The lattice parameter c of GeSnN2 (I-42d) as a function of pressure

Calculations with PET-OMat-S, performed in UPET 0.3.1, are used to determine the pressure at which the lattice parameter c of GeSnN2 (I-42d) equals 7.606 Å to within 0.030 Å. Calculations are available only at the following settings: 0, 3, 6 and 9 GPa.

The first run, at 0 GPa, gives 7.700 Å.
So far the value is too high. It is known that pressure usually shortens the lattice parameters. The search therefore moves to 6 GPa, and the result is 7.216 Å.
The results at 0 GPa and 6 GPa enclose the target. The intermediate setting 3 GPa is therefore tried, with the result 7.533 Å.
Although 7.606 Å lies between the results for 0 GPa and 3 GPa, which are adjacent among the available settings, neither result falls within the tolerance. Of the two, 3 GPa comes closest, with 7.533 Å. Interpolating linearly gives an estimate of about 1.7 GPa.